**Finding the right biaxial strain in the (001) plane for the band gap of BaSiO3 (Amm2)**

For BaSiO3 (Amm2), we want a band gap of 5.463 eV (within 0.040 eV) and ask which biaxial strain in the (001) plane gives it. Calculations with PBE0@PBE in GPAW were used to find out. The structures we used were relaxed beforehand with a different method, PBEsol. Our choice was restricted to the settings we could actually run, which were -2, -1, 0, +1 and +2 %.

The run at 0 % comes out at 5.689 eV.

This is too high, and one run cannot tell us which way to go, so we tried +2 % next. It gives 5.285 eV.

A straight line through the last two runs reaches the target at about +1.1 %. The nearest setting we can use is +1 %, and it gives 5.484 eV.

This meets the target of 5.463 eV within the tolerance, which ends the search.

The table below lists all the runs described above, in the order in which they were made.

```
strain (%),band gap (eV)
0,5.689
2,5.285
1,5.484
```